Of 15 films with (001) faces, which reaches a density of states near the Fermi level of 0.28 states/eV per atom, within 0.07 states/eV per atom? Calculations with PBE in CP2K 2026.2 answer this, one candidate at a time. Values of the mean nearest-neighbour distance, taken from earlier calculations, are listed for all candidates.

```
candidate           crystal structure                     film  mean nearest-neighbour distance (Å)
Ti2Zn(001)                     I4/mmm                    5.4 Å                                 2.73
Al2Ni(001)                       Immm                    8.0 Å                                 2.57
NbGe2(001)                     I4/mmm                    4.2 Å                                 2.64
ScIn2Se3(001)                       –   8 Å, In at the surface                                 2.77
TiC(001)                    rock salt                    8.6 Å                                 2.12
HfNbC2(001)                         –   9 Å, Hf at the surface                                 2.22
AlNi(001)                       P2_13                   11.6 Å                                 2.42
AlNi3Si2(001)                       –   8 Å, Al at the surface                                 2.28
WSiGe(001)                          –  12 Å, Ge at the surface                                 2.61
Pt2Mo(001)                       Immm                    4.2 Å                                 2.77
SnP(001)                    rock salt                    5.6 Å                                 2.70
Ni3B2C(001)                         –    9 Å, C at the surface                                 1.89
Ba3Sr2Si5(001)                      –  10 Å, Sr at the surface                                 2.87
CoNi2RuSi2Ge2(001)                  –   9 Å, Ru at the surface                                 2.35
Nb2W4Mo3(001)                       –  14 Å, Nb at the surface                                 2.73
```

The choice is guided by earlier results for films with (001) faces: a larger mean nearest-neighbour distance usually comes with a higher density of states near the Fermi level.

First candidate: TiC(001). Its density of states near the Fermi level comes out as 0.17 states/eV per atom.

The result lies below the target, so HfNbC2(001) is tried next, as its mean nearest-neighbour distance is larger (2.22 Å). It gives 0.27 states/eV per atom.

This is within the tolerance, and the search stops at this crystal after two runs.